**Finding the pressure that gives AlAgSe2 (I-42d) the wanted band gap**

We want the pressure that brings the band gap of AlAgSe2 (I-42d) to 1.221 eV, allowing 0.005 eV either way. Calculations with PBEsol+D3(BJ) in GPAW settle this. The settings we can compute are limited to 0, 0.5, 1, 1.5 and 2 GPa.

Our first run is at 0 GPa and gives 1.153 eV. A first run at the outermost setting gave a value that was too low. The only way to go from there is toward the other end, so we tried 1 GPa next and got 1.200 eV. Drawing a straight line through the last two results puts the target at about 1.45 GPa. We run at 1.5 GPa, the closest setting available, and get 1.224 eV. This is close enough to the target of 1.221 eV, and the search ends after three runs.